Target: a net spin moment per atom of 1.310 μB, within 0.030 μB. The candidates are 10 crystals that contain manganese. We run PBE calculations in VASP, one crystal after another.

The density of states near the Fermi level of every candidate is already known from earlier calculations. Here they are.

```
candidate,DOS within 0.2 eV of the Fermi level (states/eV per atom)
Sr2MnO3 (Immm),0.155
MnBiSO2 (P4mm),0.143
Mn2FeCuSb2 (R3m),0.432
Mn2In2N3Cl3 (P-6m2),0.155
MnFeNiPt (Pmmm),1.072
Mn6AlGe (P4/mmm),1.204
Sr2VMnO6 (P4/mmm),0.210
MnFeNi3Pt3 (P4mm),0.731
Mn2NiAuPb2 (R3m),0.491
MnAl4CoNi4 (P4mm),0.489
```

In earlier results for crystals that contain manganese, candidates whose density of states near the Fermi level is higher mostly have a net spin moment per atom that is larger. We rely on this when choosing.

1. For MnBiSO2, the first candidate, we get 0.800 μB.
2. This is too low. So we pick a crystal with a higher density of states near the Fermi level: Mn2NiAuPb2, at 0.491 states/eV per atom. It gives 1.324 μB.

The result is close enough to the target. So this crystal is the one we wanted.